## Worked example: choosing among crystals that contain nitrogen by minimum direct gap

We want to find, among 12 crystals that contain nitrogen, a crystal with a minimum direct gap of 3.126 eV, allowing 0.100 eV either way. The minimum direct gap is calculated one candidate after another with r2SCAN in VASP 6.6.1.

The volume per atom of every candidate is already known from earlier calculations, and the values are collected in the following table.

```
candidate     structure  volume per atom (Å³)
Al3B3SbP2N3        P31m                12.334
Si6Ge3Sn3N16         P1                12.277
Ga5InN6            P2/m                 9.991
GaIn3N4           P-43m                14.501
Al3Ga2InN6           Cm                11.524
La2HfS2N2         P-6m2                20.217
Sr6BiSbN2         Fm-3m                28.320
Y2Sc5InN8          C222                12.465
Mg3Zn3Ga4N8          C2                11.741
GaIn4BN6             P3                12.882
Li2HfN2           P-3m1                 9.828
AlIn2N3              Cc                13.643
```

Earlier results for crystals that contain nitrogen show that volume per atom and minimum direct gap mostly move in opposite directions, so that a larger volume per atom tends to go with a smaller value of minimum direct gap. We use this to guide the choice among the candidates.

First we calculate Ga5InN6 and obtain a minimum direct gap of 1.151 eV. That falls short, so we pick a candidate with a smaller volume per atom, namely Li2HfN2 (9.828 Å³), which yields 3.172 eV. This is the crystal we were looking for, and it took two runs to find it.